Question: at which biaxial strain in the (11-20) plane does the band gap of AlGaIn2O6 (P-6m2) reach 1.674 eV, within 0.020 eV? Answered by calculations with PBEsol in ABINIT. Runs can be set up at -2, -1, 0, +1 and +2 %. Intermediate settings are not possible.

The first calculation, at 0 %, yields 1.813 eV. Above target. To find the direction, a second run at +2 %: 1.626 eV. Bracket 0 % to +2 %. Intermediate run at +1 %: 1.723 eV. Search ended without a match. The results for +1 % and +2 %, which are neighbouring settings, lie on either side of 1.674 eV, both outside tolerance. +2 % is closest at 1.626 eV. Interpolated setting for the target: about +1.5 %.